This page follows a search among 9 crystals of space group Fm-3m for a transverse speed of sound of 3.20 km/s, within 0.10 km/s. Each candidate gets its own r2SCAN calculation in the unnamed code.

For each candidate, we already know the volume per atom from previous calculations. The table collects these values.

```
candidate  volume per atom (Å³)
Rb2WCl6                  27.578
Ca6SiBiN2                22.571
BaCaTi2O6                12.122
BaTi2PbO6                12.466
Cs2WCl6                  30.470
Sr2LiReO6                12.082
K2WCl6                   26.131
Ba2GaOsO6                12.808
BaLaZr2O6                14.606
```

We choose candidates using a trend from earlier results for crystals of space group Fm-3m: where the volume per atom is larger, the transverse speed of sound is mostly lower.

For K2WCl6, the first candidate, we get 1.58 km/s. Too low, so we pick BaLaZr2O6, with a smaller volume per atom of 14.606 Å³, and get 3.00 km/s. Fitting a straight line to the last two results gives about 12.983 Å³ for the volume per atom. The closest candidate left is Ba2GaOsO6 (12.808 Å³), which yields 3.32 km/s. This search finds no match. Going by the results and the rule that guides the search, the wanted volume per atom lies between 12.808 Å³ and 14.606 Å³. None of the candidates we have not yet tried fall in that window. The best result remains Ba2GaOsO6's, at 3.32 km/s.